For MgTiO3 (R-3), the pressure that gives a mean nearest-neighbour distance of 1.910 Å within 0.001 Å is determined with PBE, using GPAW 26.7.0. Runs are possible only at the following settings: 0, 2.5, 5 and 7.5 GPa.

The initial calculation is performed at 5 GPa and yields 1.904 Å.

Because pressure usually brings the atoms closer together, and the value so far is too low, the search was moved to 2.5 GPa. A value of 1.910 Å was found.

With this, 1.910 Å is reached within the tolerance, and no further setting is tried.